# YPt3 (Cu3Au type): finding the right biaxial strain in the (001) plane for a target density

Looking for the biaxial strain in the (001) plane that puts the density of YPt3 (Cu3Au type) at 16.870 g/cm³ to within 0.020 g/cm³, using PBEsol calculations in the unnamed code. The available settings are limited to -1, 0, +1 and +2 %, and the answer must be sought among these.

The first run, at 0 %, gives 16.704 g/cm³.

-1 % is the next setting to try, since the current value is too low and stretching a crystal usually lowers its density. It comes out at 16.866 g/cm³. Close enough to 16.870 g/cm³, so we're done.